Question: what biaxial strain in the (001) plane gives Ga2CdO4 (spinel) a maximum zone-centre phonon frequency without LO shift of 689.53 cm⁻¹, within 0.50 cm⁻¹? The runs below use PBEsol as implemented in the unnamed plane-wave code. The settings I can compute are limited to -1, -0.5, 0, +0.5 and +1 %.

My first run is at 0 %. It gives 692.52 cm⁻¹. That is too high, and one run does not show which way to go, so I try -0.5 %. It gives 695.10 cm⁻¹. From a straight line through the last two points, the target lies at roughly +0.58 %. I use +0.5 % and get 689.72 cm⁻¹. The value is close enough to 689.53 cm⁻¹, so I end the search after three runs.

Below are the runs described above, listed from first to last.

| strain (%) | max. phonon at Γ, no LO shift (cm⁻¹) |
|---|---|
| 0 | 692.52 |
| -0.5 | 695.10 |
| 0.5 | 689.72 |